The target is a band gap of 1.434 eV ± 0.010 eV for MgCd2S3 (P6_3mc). The pressure is varied and each setting is evaluated with LDA in FLEUR MaX-R8.1. Crystal structures were relaxed beforehand with r2SCAN. Calculations are available only at the following settings: 0, 1.5, 3, 4.5 and 6 GPa.

The search starts at 0 GPa, giving 1.380 eV. An extreme setting was tried first. Its result was too low, which leaves only the settings on one side of it. Of these, 3 GPa is run next and gives 1.492 eV.

A linear fit to the two most recent results places the target near 1.4 GPa. At 1.5 GPa, the nearest setting available, the result is 1.439 eV. This agrees with the target within the tolerance. The search ends after three runs.